Using PET-MAD-S 1.6 in UPET, we look for the share of Si replaced by Sn that brings the density of Si3Ge3N8 (Pm) to 5.3 g/cm³, with a tolerance of 0.1 g/cm³. The available settings are limited to 0, 33.3, 66.7 and 100 %.

At 0 %, the first calculation yields 4.3 g/cm³. The first run already used a setting at one end of the range, and its result came out too low. That leaves only the settings on one side, so the next run uses 66.7 %, which gives 5.3 g/cm³. The result falls within the tolerance, so the search is finished after two runs.